### A crystal with a set Young's modulus, sought among crystals of space group Fm-3m

Which of 9 crystals of space group Fm-3m has a Young's modulus of 205 GPa, within 8 GPa? Candidates are calculated one after another with PBEsol, run in the unnamed plane-wave code.

Earlier calculations give the following values of mean nearest-neighbour distance for the candidates.

| candidate | mean nearest-neighbour distance (Å) |
|---|---|
| Sr2ZrPbO6 | 2.238 |
| Ba2ZrPbO6 | 2.262 |
| K2TaSbO6 | 2.149 |
| Ba2AlOsSe6 | 2.684 |
| Ca6SiBiN2 | 2.594 |
| GaCu7 | 2.546 |
| Cu7Au | 2.580 |
| ThB12 | 1.823 |
| KBaTa2O6 | 2.181 |

Among crystals of space group Fm-3m, a larger mean nearest-neighbour distance has mostly gone with a lower Young's modulus in earlier results. The choice is guided by this. Cu7Au is calculated first. Its Young's modulus comes out as 156 GPa. The result is too low, so a crystal with a smaller mean nearest-neighbour distance is taken next: GaCu7, with 2.546 Å. It gives 164 GPa. Since the last value falls short of the target, a candidate with a smaller mean nearest-neighbour distance is chosen. Ba2ZrPbO6 (2.262 Å) gives 199 GPa. This crystal meets the target. The search was completed in three runs.